Searching crystals of space group P-4m2 that contain sulfur for a target elastic constant C12

We look among 11 crystals of space group P-4m2 that contain sulfur for an elastic constant C12 of 37.4 GPa within 0.6 GPa, calculating one candidate after another with Stillinger-Weber in LAMMPS. Earlier calculations give the volume per atom of each candidate:

| candidate | volume per atom (Å³) |
|---|---|
| Hg6SeS5 | 25.603 |
| CdZnS2 | 22.157 |
| Cd2TeS | 29.128 |
| ZnCd2HgS4 | 23.526 |
| Cd6Te5S | 32.334 |
| Zn6SeS5 | 20.328 |
| Hg6Te5S | 32.105 |
| Hg4TeS3 | 26.993 |
| CdHgS2 | 24.983 |
| Cd4TeS3 | 26.890 |
| Zn6Te5S | 26.845 |

Guide: for crystals of space group P-4m2 that contain sulfur, earlier results show a lower elastic constant C12 mostly where the volume per atom is larger.

CdZnS2 comes first and yields 39.5 GPa. Above the target, so a larger volume per atom is needed: CdHgS2, at 24.983 Å³, gives 34.9 GPa. The last two results, joined by a straight line, point to a volume per atom near 23.447 Å³. ZnCd2HgS4, at 23.526 Å³, comes nearest and gives 37.1 GPa. The result meets 37.4 GPa within the tolerance, and this crystal is the one looked for.